# Shear strain between [110] and [001] and the mean nearest-neighbour distance of CsPbBr3 (cubic perovskite)

Using VASP with PBEsol, runs for CsPbBr3 (cubic perovskite) at different values of shear strain between [110] and [001] are made until the mean nearest-neighbour distance comes within 0.0006 Å of 3.1714 Å. Only 0, +1.5, +3 and +4.5 % are available as settings for the runs.

At +1.5 %, the first calculation returns 3.1801 Å. The value lies above the target. Since one run cannot tell which direction helps, a second is made at +3 %, with 3.1758 Å.

The target should fall at about +4.5 %, going by a straight line through the last two runs. +4.5 % is the nearest available choice and gives 3.1716 Å. This meets the tolerance. Search finished.